The question is which of 8 crystals of space group Pm has a longitudinal speed of sound of 3.1 km/s, within 0.1 km/s. The longitudinal speed of sound is calculated for one candidate at a time with LDA in VASP.

The known values of mean atomic mass for all candidates are given in the following table.

```
candidate     mean atomic mass (u)
AlGaIn2N4                    47.80
PdPt3Si4                    100.50
Al2In2SbAs3                  78.77
AlGaIn2SbAs3                 84.11
Ba4I5Cl3                    107.51
TaSbO5                       54.67
Si5GeSn2                     56.31
Cd4TeSe2S                    95.91
```

The choice was guided by a trend seen in earlier results for crystals of space group Pm: a higher mean atomic mass mostly comes with a lower longitudinal speed of sound. Starting with TaSbO5, a value of 6.5 km/s is found. To bring the result down, Ba4I5Cl3 was tried, having a higher mean atomic mass of 107.51 u. It gives 3.0 km/s. The result lies within tolerance, so this is the crystal being searched for.